Finding the pressure that gives ZnPb2F6 (I4/mmm) a target lattice parameter c

We look for the pressure at which ZnPb2F6 (I4/mmm) has a lattice parameter c of 15.1738 Å, within 0.0500 Å, and run r2SCAN+rVV10 calculations in the unnamed code to find it. For this question, the data set offers runs at 0, 2.5, 5 and 7.5 GPa and nowhere else.

The first run, at 0 GPa, gives 15.5225 Å.

Because the value is too high and pressure usually shortens the lattice parameters, the search chooses 5 GPa next. That run returns 15.0273 Å.

A straight line through the last two runs reaches the target at about 3.5 GPa. The nearest available setting is 2.5 GPa, which gives 15.2592 Å.

The search ends without a match. The target of 15.1738 Å lies between the results for the neighbouring settings 2.5 GPa and 5 GPa, yet both miss the tolerance. Of the two, 2.5 GPa comes closest with 15.2592 Å. Linear interpolation puts the target at roughly 3.4 GPa.